Screening films that contain nitrogen for a target band gap

This search looks for a crystal with a band gap of 2.860 eV, within 0.100 eV, among 13 films that contain nitrogen. Each candidate in turn gets an r2SCAN+D3(BJ) calculation in the unnamed code. The table below collects the mean nearest-neighbour distance of the candidates from earlier calculations.

```
candidate       crystal structure    film  mean nearest-neighbour distance (Å)
MgZn2N2(10-11)              P-3m1   5.1 Å                                 2.06
In5AsP3N(010)                Imm2   4.1 Å                                 2.38
Al2GaInN4(100)                I-4  11.3 Å                                 1.88
ZnCN2(110)                  I-42d  15.5 Å                                 1.40
Hf4N3(100)                 I4/mmm  11.2 Å                                 2.21
Sc4AlGaN6(010)               C2/m   4.6 Å                                 2.09
WMoN2(10-10)                P-3m1   9.8 Å                                 2.11
Sc4InN5(100)                 C2/m   9.2 Å                                 2.08
Si3N4(0001)                P6_3/m   5.8 Å                                 1.65
NbN(11-20)              NiAs type   4.5 Å                                 2.03
AlN(11-20)               P6_3/mmc   5.0 Å                                 1.87
Ca2PN3(001)                  Cmce   5.6 Å                                 1.85
ScInN2(10-10)                R-3m   4.7 Å                                 2.10
```

The choice follows a trend in earlier results for films that contain nitrogen: where the mean nearest-neighbour distance is larger, the band gap is mostly smaller.

First, we calculate Sc4AlGaN6(010) and obtain 0.000 eV. Too low, so we turn to Si3N4(0001), whose mean nearest-neighbour distance of 1.65 Å is smaller. It gives 2.809 eV. That identifies the crystal in question, which ends the search after two runs.